For YScAlN3 (P3m1), we seek the strain along [0001] under uniaxial stress that yields a mean nearest-neighbour distance of 2.241 Å to within 0.001 Å, by means of LAK calculations in VASP 6.6.1. The settings considered here are limited to -2, -1, 0, +1 and +2 %.

The search begins at -2 %, where the value is 2.226 Å. The present value is too low. Because stretching a crystal usually moves its atoms apart, the appropriate next setting is 0 %, and this yields 2.233 Å. A straight line through the last two runs reaches the target at approximately +2.3 %. The nearest available setting, +2 %, gives 2.243 Å. Since the target falls between the values obtained at 0 % and +2 %, an intermediate setting, +1 %, is chosen next. It gives 2.238 Å. Although the results for the adjacent settings +1 % and +2 % enclose the target of 2.241 Å, neither is sufficiently close. The search therefore ends without a match, the best result being 2.243 Å for +2 %. Interpolating linearly gives an estimate of roughly +1.6 %.